Target: a minimum direct gap of 0.925 eV for Zn3Te2Se (I-4m2), within 0.009 eV. The strain along [001] under uniaxial stress is varied. Runs use rev-vdW-DF2 in CP2K. The crystal structures come from an earlier relaxation with PBEsol. Runs are available only at -1.2, 0, +1.2 and +2.4 %.

Run 1 at 0 % gives 0.992 eV.

Too high. A second run at +2.4 % shows which way to go. It gives 0.907 eV.

The target lies between the results at 0 % and +2.4 %. So the next run is at +1.2 %, between them. It gives 0.951 eV.

No setting meets the target. The target of 0.925 eV lies between the results for +1.2 % and +2.4 %, but neither is within the tolerance. The closest is +2.4 %, with 0.907 eV. A straight line between the two results reaches 0.925 eV at about +1.9 %.